# Search over the biaxial strain in the (0001) plane for a target minimum direct gap of TiSiC2 (R3m)

Calculations with PBE0 in VASP were used to establish the biaxial strain in the (0001) plane at which TiSiC2 (R3m) attained a minimum direct gap of 2.87 eV, with a tolerance of 0.01 eV. The geometries used here were taken from earlier relaxations with PBEsol. The grid of settings comprised -1, 0, +1 and +2 % only.

The first run, at 0 %, gave 2.91 eV. A second run was needed to determine the direction, because the value was too high. At -1 % it gave 2.87 eV. The value was within the tolerance, and the search was complete after two runs.